### Finding the strain along [11-20] under uniaxial stress that gives TaCrMo2N4 (P-6m2) a target mean nearest-neighbour distance

The mean nearest-neighbour distance of TaCrMo2N4 (P-6m2) depends on the strain along [11-20] under uniaxial stress, and PET-OMat-S runs in UPET are used to find where it reaches 2.126 Å, within 0.001 Å. Only the settings -2.25, -1.5, -0.75 and 0 % are supported for runs.

The first run, at -0.75 %, gives 2.134 Å. It is known that stretching a crystal usually moves its atoms apart. As the value so far is too high, -1.5 % is the appropriate next setting. It yields 2.129 Å. The last two runs define a straight line that meets the target at about -1.95 %. The nearest possible setting, -2.25 %, yields 2.125 Å. The target of 2.126 Å is met within the tolerance after three runs.